Using MACE-MPA-0 in MACE 0.3.16, candidates from 14 crystals that contain gallium are calculated one after another to find a mean nearest-neighbour distance of 2.093 Å, within 0.030 Å. For every candidate, the known mean atomic mass is given in the following table.

| candidate | mean atomic mass (u) |
|---|---|
| AlGaIn2N4 (P3m1) | 48 |
| GaSbTe2Se (Imm2) | 105 |
| GaAlN2 (Pna2_1) | 31 |
| Ga2S3 (Cc) | 47 |
| Ga3Fe3N4Cl4 (Imm2) | 41 |
| ScGaCdC2 (P-4m2) | 50 |
| YSc2Ga2N5 (R-3m) | 39 |
| NaGaO2 (P6_3/mmc) | 31 |
| GaHgSe2 (I-42m) | 107 |
| GaFe3N (Pm-3m) | 50 |
| Ga7As3P4 (R3m) | 60 |
| Zn3Ga (Immm) | 66 |
| Ga2PN (P3m1) | 46 |
| ScGaInN3 (Cm) | 45 |

Guiding the choice is a trend seen in earlier results for crystals that contain gallium, where a higher mean atomic mass mostly goes with a larger mean nearest-neighbour distance. First in line is ScGaInN3, whose mean nearest-neighbour distance is 2.048 Å. With the result too low, ScGaCdC2 is chosen for its higher mean atomic mass of 50 u. It yields 2.333 Å. Linear estimation from the last two results suggests a mean atomic mass of about 46 u. With 46 u, Ga2PN is the nearest candidate left. It yields 2.090 Å. This crystal is the one the search was looking for, found after three runs.